The aim is to find, among 15 crystals of the Cu3Au type, a crystal with an elastic constant C44 of 64 GPa, allowing 4 GPa. Calculations with PBE in VASP 6.6.1 are done for one candidate after another.

Earlier calculations give the mean nearest-neighbour distance of each candidate, as listed in the following table.

<table>
<tr><th>candidate</th><th>mean nearest-neighbour distance (Å)</th></tr>
<tr><td>FeIr3</td><td>2.71</td></tr>
<tr><td>Pd3Pt</td><td>2.79</td></tr>
<tr><td>VZn3</td><td>2.71</td></tr>
<tr><td>Ag3Ru</td><td>2.87</td></tr>
<tr><td>MnNi3</td><td>2.52</td></tr>
<tr><td>Co3Pd</td><td>2.58</td></tr>
<tr><td>NbCd3</td><td>3.05</td></tr>
<tr><td>TiAg3</td><td>2.94</td></tr>
<tr><td>NiAg3</td><td>2.83</td></tr>
<tr><td>AgPb3</td><td>3.43</td></tr>
<tr><td>YIn3</td><td>3.29</td></tr>
<tr><td>InFe3</td><td>2.69</td></tr>
<tr><td>Cd3Mo</td><td>3.00</td></tr>
<tr><td>AlNi3</td><td>2.52</td></tr>
<tr><td>LaTl3</td><td>3.47</td></tr>
</table>

Earlier results for crystals of the Cu3Au type show that those with a larger mean nearest-neighbour distance mostly have a lower elastic constant C44. This trend guides the choice among the candidates.

For Co3Pd, the first candidate, the calculated elastic constant C44 is 132 GPa.

Since the value is too high, we move to a crystal with a larger mean nearest-neighbour distance, namely Cd3Mo at 3.00 Å. Its result is 65 GPa.

This crystal is therefore the one being looked for, and the search stops.